### Target change in volume per atom among point defects in crystals that contain sulfur

The question here is which of 11 point defects in crystals that contain sulfur has a change in volume per atom of 1.502 %, to within 0.100 %. We calculate the change in volume per atom for one candidate at a time with PBE+D3(BJ) in VASP.

The table below lists the distance to the site's neighbours for each candidate, taken from earlier calculations.

```
candidate   crystal structure                      defect  mean distance to neighbours (Å)
WS2                  P6_3/mmc                      25% As                             2.67
SbSBr                    Pnma                      25% Pb                             2.95
ZrHfSe3S                 P3m1  Te-doped, cell of 24 atoms                             2.86
Mo4Te3SeS4               P3m1                     8.33% V                             2.38
Mo2TeSe2S                P3m1                    12.5% As                             2.52
Sb4Te5S                    P1  Br-doped, cell of 30 atoms                             3.04
VBiS4                   P-6m2  Sn-doped, cell of 24 atoms                             2.58
NbS2                      R3m                    12.5% Cl                             2.56
Sn5Se3S7                 P3m1                    14.3% As                             2.82
Ga4Se3S                  P3m1                     16.7% I                             2.89
WMo3Se4S4                P3m1                      25% As                             2.57
```

For point defects in crystals that contain sulfur, previous results suggest that the change in volume per atom is usually larger when the distance to the site's neighbours is larger. This steers the search. Starting with NbS2 with 12.5% Cl, the result is 0.800 %. Since the value is too low, a crystal with a larger distance to the site's neighbours comes next. That is WS2 with 25% As, at 2.67 Å, and it yields 1.483 %. This crystal is the one sought, which ends the search after two runs.